Biaxial strain in the (110) plane as a means of setting the volume per atom of NaLaHf2O6 (I-42m)

Using SevenNet at the SevenNet-0 level, we search for the biaxial strain in the (110) plane at which the volume per atom of NaLaHf2O6 (I-42m) equals 13.306 Å³ within 0.040 Å³. Runs could be performed exclusively at -2, -1, 0, +1 and +2 %, and no intermediate settings were considered.

An initial calculation at +1 % yields 13.672 Å³. The current value is too high. As stretching a crystal usually gives it more volume, the appropriate next setting is 0 %, for which the calculation returned 13.481 Å³.

The straight line through the preceding two runs meets the target at roughly -0.9 %. At the nearest available setting, -1 %, the result is 13.293 Å³. The result agrees with the target of 13.306 Å³ within the tolerance, which concludes the search.